The question here is simple: which strain along [001] under uniaxial stress gives MgO2 (Pa-3) a uniaxial stress of 2.15 GPa, to within 0.40 GPa? We answer it step by step with MACE-MPA-0 calculations in MACE 0.3.16. We are limited to a fixed set of settings here, namely -3, -1.5, +1.5 and +3 %, so no other values can be chosen.

Starting at -1.5 %, we obtain -2.25 GPa.
So far the value is too low. Since more stretching needs more tensile stress, the next setting to try is +3 %, which gives 4.35 GPa.
Fitting a straight line to the last two runs puts the target at about +1.5 %. Running at the nearest available setting, +1.5 %, we obtain 2.20 GPa.
This is within the tolerance, so the search ends here.